The goal is the share of Be replaced by Zn at which BeO (wurtzite) has a density of 3.627 g/cm³, to within 0.100 g/cm³. Each run uses MACE-MPA-0 in MACE. Runs are possible only at 0, 16.7, 50, 83.3 and 100 %.

The first setting tried is 100 %. It yields 5.442 g/cm³. The result is too high, and the first run sat at the edge of the range. So only one direction is left. Running 50 % gives 4.700 g/cm³.

The value moved toward the target but did not reach it. A run further on, at 0 %, gives 2.937 g/cm³. Assuming a straight line through the last two runs, the target falls at about 20 %. The nearest setting, 16.7 %, gives 3.646 g/cm³. The target is 3.627 g/cm³, and this result lies within the tolerance. We stop here.